Strain along [100] under uniaxial stress as a route to a target minimum direct gap in Zr2HfSiO8 (C2/m)

At which strain along [100] under uniaxial stress does the minimum direct gap of Zr2HfSiO8 (C2/m) reach 2.57 eV, within 0.01 eV? Calculations with PBEsol in VASP answer this. The available settings are -3, -2, -1 and 0 %, and no others can be run.

The first run, at 0 %, gives 2.51 eV. An end setting was tried first, and the value it gave lies below the target. The remaining candidates are therefore all on one side. -2 % is next and yields 2.62 eV. Drawing a straight line through the last two results puts the target near -1.1 %. The next run is at -1 %, the nearest setting available, and gives 2.56 eV. This is within the tolerance, and the search ends after three runs.

The following table gives each run in sequence, from first to last.

```
strain (%),minimum direct gap (eV)
0,2.51
-2,2.62
-1,2.56
```